**Searching among crystals that contain cadmium for a chosen formation energy**

Using the unnamed code with r2SCAN, we calculate the formation energy of 9 crystals that contain cadmium one at a time, until one reaches -0.47 eV/atom within 0.08 eV/atom.

We already know the mean atomic mass of each crystal, and the table gives these values.

```
candidate,mean atomic mass (u)
CdGe2SnP4 (I-4),63
CdSnO3 (R32),56
Cd4PbTe5 (C2/m),129
Mg4Cd3O7 (R-3m),39
La4CdS6O (P6_3mc),73
CdHg3Te4 (P-43m),153
CdAg2SiSe4 (I-42m),84
Zn2Cd3Se2S3 (R3m),72
ZnCdSnO4 (Pmma),51
```

Earlier results for crystals that contain cadmium show that those with a higher mean atomic mass mostly have a higher formation energy. We use this to guide the choice of candidates. We start the search with Zn2Cd3Se2S3 and obtain -0.82 eV/atom. Since the value is too low, the next candidate should have a higher mean atomic mass. We take CdAg2SiSe4, with 84 u, which gives -0.44 eV/atom. With this, the target of -0.47 eV/atom is met, and the search among the crystals ends.